The question addressed here is at which thickness of a film with (010) faces the ionisation energy of AlGaIn2P4 (Cm) equals 6.176 eV to within 0.002 eV. Calculations with PBE0@PBE in GPAW are used to answer it. Structural relaxation preceded the calculations and was carried out with r2SCAN. The available runs are restricted to the settings 4, 6.1, 8.1 and 10.1 Å.

Starting at 6.1 Å, the calculation returns 6.181 eV. The value is too high, but one run alone does not indicate the direction of change, so a second run follows at 8.1 Å, giving 6.177 eV. The result agrees with the target of 6.176 eV within the tolerance, so no further run is needed.